# Finding the share of In replaced by Al at which GaInAs2 (P3m1) reaches a set volume per atom

Aim: find the share of In replaced by Al at which the volume per atom of GaInAs2 (P3m1) reaches 24.6 Å³, within 0.1 Å³. Calculations with PBEsol in GPAW 26.7.0 answer this. Calculations can be done at 0, 33.3, 66.7 and 100 % and at no other setting.

The first run, at 66.7 %, gives 23.8 Å³.

This is too low. The direction is not yet known, so a second run is made at 33.3 %. It gives 24.6 Å³.

This is close enough. The search stops.